**Target lattice parameter a for ZnCd2SeS2 (P3m1): search over pressure**

For ZnCd2SeS2 (P3m1), the pressure giving a lattice parameter a of 4.0425 Å within 0.0070 Å is located by calculations with PET-MAD-S 1.6 in UPET. Runs can be performed at 0, 1.5, 3, 4.5 and 6 GPa, and at no other setting.

Starting at 0 GPa, the calculation returns 4.0832 Å. It is known that pressure usually shortens the lattice parameters. As the value was too high, the search moved to 3 GPa, and the result was 4.0110 Å. The linear estimate from the last two runs is about 1.7 GPa. The run is made at 1.5 GPa, the nearest available setting, and gives 4.0455 Å. The deviation from the target is within the tolerance. The search therefore ends.